## The maximum zone-centre phonon frequency without LO shift of crystals that contain calcium: a targeted search

Which of 11 crystals that contain calcium has a maximum zone-centre phonon frequency without LO shift of 1919.83 cm⁻¹, within 40.00 cm⁻¹? The candidates are calculated one by one with LDA in GPAW. Prior to the search, the mean atomic mass of each candidate is known. These values are given below.

```
candidate	mean atomic mass (u)
CaHg2Sb2 (P-3m1)	136.96
CaYGeH (P-6m2)	50.66
CaMg2P2 (P-3m1)	30.13
CaBe2As2 (P-3m1)	41.59
Na2Ca3Te4 (P-43m)	75.18
Ca2TaAlO6 (P4/mmm)	38.41
Ca2AgAu (Heusler)	96.25
CaC2 (P-1)	21.37
CaSe (rock salt)	59.52
CaScGeH (P-6m2)	39.67
NaCaP (P-62m)	31.35
```

Earlier results for crystals that contain calcium show that those with a higher mean atomic mass mostly have a lower maximum zone-centre phonon frequency without LO shift. This guides the choice of candidates.

A first calculation for CaBe2As2 yields 474.17 cm⁻¹. With the value too low, CaC2 is chosen next for its lower mean atomic mass of 21.37 u. Its result is 1895.93 cm⁻¹. Having reached the target after two runs, the search ends with this crystal.